At which biaxial strain in the (0001) plane does the volume per atom of SiC (P6_3mc) reach 10.50 Å³, within 0.02 Å³? This was determined with LDA calculations in VASP 6.6.1. Runs are restricted to 0, +0.75, +1.5 and +2.25 %.

A value of 10.21 Å³ is obtained in the first run, at 0 %.

Because stretching a crystal usually gives it more volume, a result that is too low points to +1.5 % as the next setting. That run gives 10.49 Å³.

Since this is within the tolerance, no further runs are needed, and the search is complete after two runs.